At which biaxial strain in the (001) plane does the density of LiZnP (half-Heusler) come to 3.72 g/cm³? The answer is found by calculations with PBE in VASP. A deviation of up to 0.01 g/cm³ is accepted. Runs are possible only at the following settings: -2, -1, 0, +1 and +2 %.

The starting setting is 0 %. The calculated value there is 3.61 g/cm³. The current value is too low. It is known that stretching a crystal usually lowers its density. The search therefore moves to −2 %, which gives 3.72 g/cm³. This meets the tolerance. The workflow ends the search.